The target is a uniaxial stress of 1.383 GPa for GeSiC2 (P-4m2), with a tolerance of 0.300 GPa. The strain along [001] under uniaxial stress is varied, and each setting is calculated with PBEsol in Quantum ESPRESSO. Only the values -1, -0.5, +0.5 and +1 % can be sampled in the calculations.

The first run, at +1 %, gives 2.911 GPa. The value is too high at this point. We moved to -0.5 %, since more stretching needs more tensile stress. The new value is -1.396 GPa. A linear estimate from the last two runs puts the target near +0.47 %. The closest setting is +0.5 %. It gives 1.451 GPa. The result is within the tolerance, so the search stops. In total we made three runs.